The aim was to find, among 14 crystals that contain titanium, one whose mean nearest-neighbour distance is 2.14 Å to within 0.04 Å, calculating candidates one after another with mBEEF in VASP.

For each candidate the mean atomic mass was known beforehand, as the table shows.

\begin{tabular}{lrr}
\hline
candidate & structure & mean atomic mass (u) \\
\hline
BaTiO3 & P4mm & 46.6 \\
TiW3 & Fm-3m & 149.8 \\
Ti2AlRu3 & P4/mmm & 71.0 \\
ZrHfTi2Si4 & Pm & 59.7 \\
TiSnO4 & I-4m2 & 38.4 \\
PbTiO3 & P4mm & 60.6 \\
TiSiO4 & F-43m & 23.3 \\
TiAl3 & I4/mmm & 32.2 \\
SrCaTi2O6 & I-42m & 31.9 \\
HfTi5Ge4 & P4/m & 70.8 \\
HfTiSi & P-62m & 84.8 \\
ZrTiSi & P-62m & 55.7 \\
TiSiO4 & I-4 & 23.3 \\
ZrHfTiN3 & P3m1 & 59.9 \\
\hline
\end{tabular}

For crystals that contain titanium, earlier results show a larger mean nearest-neighbour distance mostly where the mean atomic mass is higher, so this trend guides the search.

Starting with ZrTiSi, we obtain 2.66 Å. This is too high, so we turned to a crystal with a lower mean atomic mass: TiSiO4 (F-43m), whose mean atomic mass is 23.3 u, gives 1.64 Å. Joining the last two results by a straight line suggests a mean atomic mass of roughly 39.2 u. The closest remaining candidate is TiSnO4, at 38.4 u, which yields 1.99 Å. The last two results, taken on a straight line, call for a mean atomic mass near 44.9 u, and the best match remaining, BaTiO3 with 46.6 u, gives 2.08 Å. Taken together, the results so far and the rule guiding the search place the wanted crystal at a mean atomic mass between 46.6 u and 55.7 u, but none of the remaining untried candidates falls in that range. The closest result was that of BaTiO3, at 2.08 Å, so the search ends here after four runs without a match.